**Which of the crystals that contain chlorine has the wanted density**

Which of 8 crystals that contain chlorine has a density of 9.719 g/cm³, within 0.200 g/cm³? We calculate the density with PBEsol in VASP, one candidate at a time. For every candidate, we already know the mean atomic mass, listed here:

| candidate | structure | mean atomic mass (u) |
|---|---|---|
| K2ClF | P4/mmm | 33 |
| K2TlBiCl6 | Fm-3m | 70 |
| CsS3Cl | R3m | 53 |
| Cs2AgAuBr3Cl3 | Fmm2 | 92 |
| Na3BrCl2 | P-6m2 | 37 |
| Au5Br2Cl3 | Immm | 125 |
| K2PdBr3Cl | Amm2 | 66 |
| In2Pd3PCl | R3m | 88 |

Among crystals that contain chlorine, a higher mean atomic mass mostly goes with a higher density, as earlier results show. The search uses this to choose its candidates.

1. The search starts with K2TlBiCl6, whose density comes out as 3.288 g/cm³.
2. Since the value is too low, we choose Cs2AgAuBr3Cl3, with a higher mean atomic mass of 92 u. The calculation gives 4.964 g/cm³.
3. Too low, so we pick a crystal with a higher mean atomic mass, namely Au5Br2Cl3 at 125 u. It yields 9.672 g/cm³.

This value meets the target of 9.719 g/cm³, so the search has found its crystal.